# Tuning the lattice parameter b of ScInN2 (Cm) by share of In replaced by Al

Question: at which share of In replaced by Al does the lattice parameter b of ScInN2 (Cm) come to 3.093 Å, within 0.010 Å? I answer it with PET-MAD-S 1.6+D3(BJ) calculations in UPET. I can only run the calculation at 0, 33.3, 66.7 and 100 %.

At 100 % the result is 3.010 Å. I started at one end of the available settings and the value was too low. Every remaining setting lies on one side. With 66.7 % the value is 3.088 Å. That meets the target of 3.093 Å, and I end the search.